Of 12 crystals that contain phosphorus, one is sought whose maximum zone-centre phonon frequency without LO shift is 704 cm⁻¹, within 30 cm⁻¹. Runs use PBE+D3(BJ) in VASP 6.6.1, one candidate after another. Each candidate has a known bulk modulus from earlier calculations. They are as follows.

| candidate | structure | bulk modulus (GPa) |
|---|---|---|
| AlBP2 | P-6m2 | 54.4 |
| WPBr | R3m | 68.4 |
| InBPN | P-6m2 | 68.1 |
| TiPBr | Pmmn | 35.2 |
| Hf2PS2Cl | Pm | 35.2 |
| TiPI | P3m1 | 36.7 |
| B2PN | Cm | 193.0 |
| SrHgPBr | Pmm2 | 24.4 |
| TaPF8 | Cmmm | 12.8 |
| NbInP2Br2 | Pm | 25.4 |
| B4PN3 | P-6m2 | 104.9 |
| AsPTe3 | C2/m | 35.6 |

For crystals that contain phosphorus, earlier results link a higher bulk modulus with a higher maximum zone-centre phonon frequency without LO shift in most cases. That trend steers the choice of candidate.

Starting with TiPBr, the result is 372 cm⁻¹. That is too low, so next comes a crystal with a higher bulk modulus: InBPN, at 68.1 GPa. It gives 743 cm⁻¹. Too high. The next candidate should have a lower bulk modulus, so AlBP2 (54.4 GPa) is tried. It gives 725 cm⁻¹. Having found the crystal that meets the target, the search stops after three runs.